The aim here is to find the uniaxial strain along z at which BN (zinc blende) has a shortest interatomic distance of 1.567 Å, within 0.001 Å, using PBEsol calculations in the unnamed plane-wave code. The permitted settings are fixed at -3, -2.5, -2, -1.5, -1, -0.5, 0, +0.5, +1, +1.5, +2, +2.5 and +3 %, and no other values can be requested.

A first calculation at -3 % returns 1.546 Å. At this point the result is too low. It is known that stretching a crystal usually moves its atoms apart, so the search moves to -2 %, obtaining 1.551 Å.

A straight line through the last two runs reaches the target at about +1.20 %. The nearest available setting is +1 %, which gives 1.567 Å. As this falls within the tolerance, the search is complete after three runs.